Maximum zone-centre phonon frequency without LO shift of crystals of four elements and selection of a candidate

For 8 crystals of four elements, the task is to find one whose maximum zone-centre phonon frequency without LO shift equals 660 cm⁻¹ within 20 cm⁻¹, by calculating the maximum zone-centre phonon frequency without LO shift of single candidates in UPET with PET-OMat-S.

The following values of mean nearest-neighbour distance were taken from earlier calculations on the candidates.

| candidate | structure | mean nearest-neighbour distance (Å) |
|---|---|---|
| TiCoNiSi6 | I4mm | 2.356 |
| Cr2Pt2SnSb | R3m | 2.680 |
| BaHfCuO4 | I4mm | 2.100 |
| MgCd3Se2S2 | Cmm2 | 2.552 |
| Zn3Cd2SeS4 | R3m | 2.424 |
| MnFeNi4Pt2 | Pmm2 | 2.536 |
| Si5Ge4Sn3C4 | Pm | 2.119 |
| NaVZnO4 | Cmcm | 1.849 |

For crystals of four elements, earlier results indicate that the maximum zone-centre phonon frequency without LO shift is mostly lower where the mean nearest-neighbour distance is larger. The candidates are chosen on this basis. Zn3Cd2SeS4 was calculated first and yielded 321 cm⁻¹. As the last result is too low, BaHfCuO4, with a smaller mean nearest-neighbour distance (2.100 Å), was calculated next and gave 616 cm⁻¹. To bring the value up, the next pick had a smaller mean nearest-neighbour distance. It was NaVZnO4, whose mean nearest-neighbour distance was 1.849 Å, and the result was 868 cm⁻¹. The search was ended without a match. On the basis of the results so far and the rule that guided the search, the wanted crystal is expected to have a mean nearest-neighbour distance between 1.849 Å and 2.100 Å, but none of the untried candidates falls in that range. The closest result was obtained for BaHfCuO4, at 616 cm⁻¹.